## Searching crystals of space group R3m that contain phosphorus for a target lattice parameter a

Calculations with CP2K at the PBE+D3(BJ) level are applied to 11 crystals of space group R3m that contain phosphorus, one at a time, to find a crystal whose lattice parameter a is 4.0948 Å within 0.0300 Å. The mean atomic mass of every candidate is already known and is listed in the following table.

| candidate | mean atomic mass (u) |
|---|---|
| Al3Ga2As4P | 55.1 |
| In2AsP | 83.9 |
| GaInAsP | 72.6 |
| LuAgPF | 83.2 |
| InBPN | 42.7 |
| CdSnAsP | 84.3 |
| Al2PN | 24.7 |
| AlGaIn2P4 | 56.3 |
| Al4AsP3 | 34.5 |
| In4AsP3 | 78.4 |
| AlGa2In2P5 | 55.1 |

Earlier results for crystals of space group R3m that contain phosphorus show that those with a higher mean atomic mass mostly have a larger lattice parameter a, and this trend guided the choice of candidates.

Calculated first, Al4AsP3 has a lattice parameter a of 3.8951 Å. The value lies below the target, which points to a candidate whose mean atomic mass is higher. For InBPN, with 42.7 u, the result is 3.3710 Å. Against expectation, InBPN takes the search further from the target, showing that the mean atomic mass does not account for everything. Since the target is undershot, the next candidate is CdSnAsP, whose mean atomic mass is higher at 84.3 u, and it returns 4.2689 Å. Joining the last two results by a straight line suggests a mean atomic mass near 76.2 u. The nearest remaining candidate is In4AsP3, with 78.4 u, for which the result is 4.2184 Å. Because the last value is too high, GaInAsP is chosen next for its lower mean atomic mass of 72.6 u, yielding 4.0897 Å. The crystal thus satisfies the requirement, and the search concluded after five runs.